We ask which of 10 crystals that contain aluminium has an effective electron mass of 0.319 mₑ, within 0.020 mₑ. The effective electron mass is calculated with PW91 in SIESTA, one candidate at a time.

For each candidate, the table below lists the band gap obtained in earlier calculations.

```
candidate    structure  band gap (eV)
Sc2AlGaO6           R3           4.44
Sc2AlInO6           R3           3.26
Al4Ga3As2P5        R3m           1.03
GaAl3N4           P3m1           3.23
Y2AlInN4          P3m1           1.11
Al4Ga2As5P          Cm           1.10
Al2GaInO6           Cm           2.24
Y2Al3In3N8        R-3m           1.40
LiZnAlF6          P312           5.82
ScAlIn2O6           R3           2.27
```

Among crystals that contain aluminium, a larger band gap has mostly gone together with a larger effective electron mass in earlier results, and the search makes use of this.

The first candidate is Al2GaInO6, and its effective electron mass comes out as 0.283 mₑ.

This is too low, so a crystal with a larger band gap is chosen next: ScAlIn2O6, with a band gap of 2.27 eV. It gives 0.315 mₑ.

This crystal is therefore the one being looked for, and the search stops.